# Pressure needed to reach a target density in WMo3Te8 (Imm2)

Using optB88-vdW in CP2K, we determine at which pressure the density of WMo3Te8 (Imm2) comes to 8.518 g/cm³, within 0.050 g/cm³. The data set covers the settings 0, 1.5, 3, 4.5 and 6 GPa and no others.

At 0 GPa, the starting point, the result is 7.596 g/cm³. Because pressure raises the density, a result that is too low tells us which side to search on. The next run uses 3 GPa and gives 8.133 g/cm³. A linear estimate from the last two results puts the target near 5.2 GPa. We run the closest available setting, 4.5 GPa, and obtain 8.332 g/cm³. Drawing a straight line through the last two points gives about 5.9 GPa for the target. The nearest setting we can use is 6 GPa. It gives 8.511 g/cm³. The value is within the tolerance, which completes the search after four runs.